For Ba2Ag2SeC (P-6m2), the aim is to find the pressure at which the volume per atom comes to 23.749 Å³ within 0.040 Å³. Calculations with PBEsol, carried out in VASP 6.6.1, settle the matter. The calculations, however, can be carried out only at the settings 0, 0.5, 1 and 1.5 GPa, and the answer must therefore be sought among these values.

We begin at 0 GPa, where the calculation gives 24.352 Å³.

It is known that pressure lowers the volume per atom. With the current value too high, this fixes the side on which the search must continue, and the run with 1 GPa returned 23.877 Å³.

On a linear estimate based on the last two runs the target lies at roughly 1.27 GPa. Of the settings available, 1.5 GPa comes closest, and there the result is 23.658 Å³.

The search ends without a setting that meets the tolerance. The neighbouring settings 1 GPa and 1.5 GPa give results on either side of 23.749 Å³, but neither lies close enough to it. The nearer of the two is 1.5 GPa, with 23.658 Å³, and a straight line between the two results reaches 23.749 Å³ at about 1.29 GPa.

For reference, the table below lists every run discussed so far, arranged in the sequence in which each was made.

```
pressure (GPa)  volume per atom (Å³)
0                             24.352
1                             23.877
1.5                           23.658
```